We looked for a density of 4.47 g/cm³, within 0.20 g/cm³, among 10 crystals of three elements. One candidate at a time was calculated with PBEsol in SIESTA. The table below gives the known mean atomic mass for each candidate.

```
candidate              mean atomic mass (u)
Si2Ge3Sn5 (Cm)                         86.8
Tl3AsO3 (R3m)                         105.2
RbGeCl3 (P2_1/m)                       52.9
ZnCdO2 (R3m)                           52.4
CaAuBi (half-Heusler)                 148.7
Al2RhRu (P2/m)                         64.5
ZrHfO4 (P4/nbm)                        55.6
ZrSnS4 (P-4m2)                         56.4
TaMoC2 (C2/m)                          75.2
MgCd3O4 (Cmc2_1)                       53.2
```

For crystals of three elements, earlier results indicate that the density is mostly higher where the mean atomic mass is higher. The choice of candidates follows this trend.

Al2RhRu was calculated first and gave a density of 8.09 g/cm³. Since the value was above the target, we chose a crystal with a lower mean atomic mass. The choice was RbGeCl3, at 52.9 u, which gave 3.10 g/cm³. From the last two results, a linear estimate puts the target at a mean atomic mass of roughly 56.1 u. Among those left, ZrSnS4 is nearest with 56.4 u. It yielded 4.39 g/cm³. It is therefore the crystal that was looked for. The search required three runs.